Problem: at which biaxial strain in the (0001) plane does the mean nearest-neighbour distance of ZrCo6SiGe5 (P6mm) reach 2.430 Å, to within 0.001 Å? We answer this with MACE-MPA-0 calculations in MACE. Keep in mind that calculations are available only at -3, -1.5, 0, +1.5 and +3 %, so the answer has to be one of these settings.

The calculation at 0 % comes out at 2.434 Å. The value is above the target. With only one point we cannot yet tell the direction, so we try -1.5 %, which gives 2.438 Å. A linear estimate from the last two points puts the target near +1.5 %. We take the closest setting, +1.5 %, and obtain 2.430 Å. The result lies within the tolerance, and we are done.

For reference, here are all the runs in the order they were carried out.

\begin{tabular}{lr}
\hline
strain (\%) & mean nearest-neighbour distance (Å) \\
\hline
0 & 2.434 \\
-1.5 & 2.438 \\
1.5 & 2.430 \\
\hline
\end{tabular}